Target: a volume per atom of 15.90 Å³ for Al4B3P7 (Cm), within 0.02 Å³. The biaxial strain in the (001) plane is varied, and each run is calculated with PET-OMAD-S+D3(BJ) in UPET 0.3.1. Results can be obtained for -0.5, 0, +0.5 and +1 %, but not for intermediate or other settings.

Starting at 0 %, the result is 15.77 Å³. The value so far is too low. Since stretching a crystal usually gives it more volume, the next setting is +1 %, which gives 16.00 Å³.

A linear estimate from the last two runs gives about +0.57 %. The closest setting available is +0.5 %, which yields 15.89 Å³. This lies within the tolerance, and the search is complete.

All runs so far, in chronological order:

```json
[
  {"strain (%)": 0, "volume per atom (Å³)": 15.77},
  {"strain (%)": 1, "volume per atom (Å³)": 16.00},
  {"strain (%)": 0.5, "volume per atom (Å³)": 15.89}
]
```